# Matching a set density within crystals of space group P31m

We look among 13 crystals of space group P31m for one whose density is 5.34 g/cm³, to within 0.10 g/cm³. Each candidate is calculated separately with PBEsol in VASP 6.6.1. The table lists the known mean atomic mass of each candidate.

<table>
<tr><th>candidate</th><th>mean atomic mass (u)</th></tr>
<tr><td>Zn3Hg3TeSe2S3</td><td>98.3</td></tr>
<tr><td>AlMoC</td><td>45.0</td></tr>
<tr><td>Mg3Zn2CdO6</td><td>34.3</td></tr>
<tr><td>Y2Sc3Al3InN9</td><td>35.3</td></tr>
<tr><td>In6Sb2As3P</td><td>99.0</td></tr>
<tr><td>Al6AsN5</td><td>25.6</td></tr>
<tr><td>Al6PN5</td><td>21.9</td></tr>
<tr><td>Zr3Hf3CN5</td><td>74.3</td></tr>
<tr><td>MgZn3Cd2S6</td><td>53.1</td></tr>
<tr><td>CdHg5S6</td><td>109.0</td></tr>
<tr><td>Ga2InCu3Se3S3</td><td>64.8</td></tr>
<tr><td>YSc3Ga3In2N9</td><td>43.8</td></tr>
<tr><td>Sc5AlN6</td><td>28.0</td></tr>
</table>

The choice is guided by earlier results for crystals of space group P31m, in which a higher mean atomic mass mostly meant a higher density.

1. The first crystal calculated is Mg3Zn2CdO6. Result: 4.55 g/cm³.
2. Too low, so we go to a higher mean atomic mass: YSc3Ga3In2N9 (43.8 u), which gives 6.47 g/cm³.
3. A straight line through the last two results puts the target at a mean atomic mass of about 38.2 u. Of the candidates left, Y2Sc3Al3InN9 comes nearest, at 35.3 u, and gives 5.29 g/cm³.

That matches the target of 5.34 g/cm³, so this crystal is the one, found after three runs.